### On the biaxial strain in the (100) plane required for a given density of Zn3CuSn2 (Pmm2)

This problem asks for the biaxial strain in the (100) plane that brings the density of Zn3CuSn2 (Pmm2) to 7.295 g/cm³, within 0.008 g/cm³. Each run is a PBEsol calculation in VASP. A run may be performed at each of the settings 0, +0.5, +1 and +1.5 %, but at no other setting.

The first run, at 0 %, gives 7.344 g/cm³.

The current value is too high. It is known that stretching a crystal usually lowers its density, so the search continues with +0.5 %, which yields 7.295 g/cm³. This lies within the tolerance of the target value, and no further runs are needed.